This report covers a search among 14 crystals that contain zinc for a band gap of 1.846 eV within 0.100 eV. Each candidate is calculated separately with r2SCAN in VASP. The geometries were taken from a previous relaxation with PBE.

For guidance, the mean atomic mass of each candidate is known and tabulated here.

```
candidate    structure  mean atomic mass (u)
MgZn2O3           Imm2                 33.84
ZnWO3             R-3c                 59.44
ZnW6SiS6           P-6                 99.20
ZnCdSn2O4         Amm2                 59.90
ZnS           wurtzite                 48.72
MgZnO2             R3m                 30.42
HfZn2SnO6           Cm                 52.40
ZnPdO2            Pmna                 50.95
BaZn2As2        I4/mmm                 83.59
ZnCdO2             R3m                 52.45
ZnPtAs2            R3m                102.58
MgZn2CdTeS3       Pmm2                 61.41
MgZnO2          Pmc2_1                 30.42
Zn2TeSe          P-6m2                 84.33
```

Earlier results for crystals that contain zinc show that those with a higher mean atomic mass mostly have a smaller band gap. This guides the choice of candidates.

Starting with ZnWO3, the calculated band gap is 0.000 eV.

The value falls short of the target. Next is MgZnO2 (R3m), which has a lower mean atomic mass (30.42 u). Result: 2.117 eV.

Fitting a straight line to the last two results gives a mean atomic mass near 34.13 u. MgZn2O3, with 33.84 u, is closest among those left and returns 1.894 eV.

This crystal meets the target, and no further candidates need to be checked.